For NbVWS8 (Cm), the pressure is sought that yields a lattice parameter a of 22.33 Å, with a tolerance of 0.02 Å. Answers are obtained from rev-vdW-DF2 calculations carried out with VASP 6.6.1. Runs could be performed exclusively at 0, 1, 2 and 3 GPa, and no intermediate settings were considered.

The search starts at 0 GPa and returns 22.73 Å. The value obtained so far is too high. Since pressure usually shortens the lattice parameters, the next run used 1 GPa, which gave 22.59 Å. A linear estimate based on the last two runs places the target near 2.9 GPa. The closest available setting is 3 GPa, which yields 22.32 Å. This falls within the tolerance, and the search is accordingly concluded.